# Finding the biaxial strain in the (0001) plane at which AlAgSeS (R3m) reaches a target minimum optical phonon frequency

We want the biaxial strain in the (0001) plane at which AlAgSeS (R3m) has a minimum optical phonon frequency of 33.57 cm⁻¹. A tolerance of 0.70 cm⁻¹ is allowed. The runs use PBEsol in the unnamed plane-wave code. Only -3, -1.5, 0, +1.5 and +3 % can be used as settings.

At 0 %, the first run gives 41.64 cm⁻¹. The value is too high. We do not yet know the direction, so we try +1.5 %. This gives 45.53 cm⁻¹.

Draw a straight line through the last two points. It hits the target near −3.1 %. The next run is at −3 % and gives 33.42 cm⁻¹. This meets the target of 33.57 cm⁻¹. The search took three runs.